Goal: among 14 crystals that contain yttrium, find one whose elastic constant C12 is 129.94 GPa within 4.00 GPa. Method: PET-MAD-S 1.6 calculations in UPET 0.3.1, one candidate after another.

Earlier calculations give the mean nearest-neighbour distance of each candidate, as listed below.

| candidate | structure | mean nearest-neighbour distance (Å) |
|---|---|---|
| YHg | CsCl type | 3.218 |
| Cs2NaYCl6 | Fm-3m | 2.876 |
| Y2Sc2Al3N7 | R-3m | 2.189 |
| Y2CuAuSb4 | P-4m2 | 2.942 |
| Y3GeF5 | P-62m | 2.320 |
| YInN2 | P4/mmm | 2.394 |
| LaYGa4Pt4 | P4mm | 2.645 |
| YInPd | half-Heusler | 2.880 |
| YAlIn2N4 | I-42m | 2.021 |
| YMgAg | P-62m | 2.932 |
| YCd2Ge2 | P-3m1 | 2.755 |
| YSc2P3 | P4/mmm | 2.683 |
| YIn | CsCl type | 3.252 |
| LiYS2 | R-3m | 2.733 |

The choice is guided by earlier results for crystals that contain yttrium. In these, the crystals with a larger mean nearest-neighbour distance mostly have a lower elastic constant C12. Candidate 1 is YInN2, with a calculated elastic constant C12 of 73.07 GPa. The value is short of the target, so a crystal with a smaller mean nearest-neighbour distance comes next. For Y2Sc2Al3N7, with 2.189 Å, the result is 131.89 GPa. The result lies within the tolerance around the target, which makes this crystal the answer to the search.